## Crystals that contain aluminium with a given maximum zone-centre phonon frequency without LO shift

The search seeks, among 12 crystals that contain aluminium, one with a maximum zone-centre phonon frequency without LO shift of 436 cm⁻¹ to within 10 cm⁻¹, calculating each candidate in turn with PET-OMat-S+D3(BJ) in UPET.

From earlier calculations, the candidates have the following volumes per atom.

| candidate | structure | volume per atom (Å³) |
|---|---|---|
| AlGaInN3 | C2/m | 10.148 |
| AlGa4In2As7 | Imm2 | 24.444 |
| AlGa2InTe4 | P3m1 | 31.218 |
| Al2Ga4As3P3 | P3m1 | 21.521 |
| Al2AgAuS4 | P222_1 | 20.666 |
| Al3AsP2 | Imm2 | 21.041 |
| AlGa4In2P7 | Imm2 | 21.624 |
| AlGa4In2N7 | Imm2 | 12.450 |
| LaAlS3 | I-4m2 | 25.462 |
| Al2InSbP2 | Imm2 | 24.329 |
| AlB2AsP2 | Imm2 | 14.745 |
| AlGa4In2Sb7 | Imm2 | 30.551 |

For crystals that contain aluminium, earlier results indicate that the maximum zone-centre phonon frequency without LO shift mostly falls as the volume per atom rises: a larger volume per atom usually means a lower maximum zone-centre phonon frequency without LO shift. This informs the selection.

Calculation begins with Al2Ga4As3P3, whose maximum zone-centre phonon frequency without LO shift is 451 cm⁻¹. The value is too high. AlGa4In2P7 is calculated next, because its volume per atom of 21.624 Å³ is larger. The result is 448 cm⁻¹. To lower the result, Al2InSbP2, with a larger volume per atom of 24.329 Å³, is calculated next: 433 cm⁻¹. The search ends here, as this crystal fulfils the requirement.